At which strain along [110] under uniaxial stress does the maximum zone-centre phonon frequency without LO shift of ZnGa2O4 (spinel) reach 680.5 cm⁻¹, to within 1.0 cm⁻¹? Calculations with PBEsol in the unnamed plane-wave code can answer that. The search is confined to -1.5, 0, +1.5 and +3 %, as these are the only settings at which runs can be made.

At 0 %, the starting point, the result is 682.5 cm⁻¹.

This lies above the target. A second run at +3 % is needed to find the direction, and it gives 671.2 cm⁻¹.

The target lies between the results at 0 % and +3 %, so the next run is at +1.5 %, between the two. It gives 676.8 cm⁻¹.

Here the search comes up empty. Results for the neighbouring settings 0 % and +1.5 % enclose the target of 680.5 cm⁻¹, but both miss the tolerance. Closest is 0 %, at 682.5 cm⁻¹, and a straight line between the two results meets the target near +0.5 %.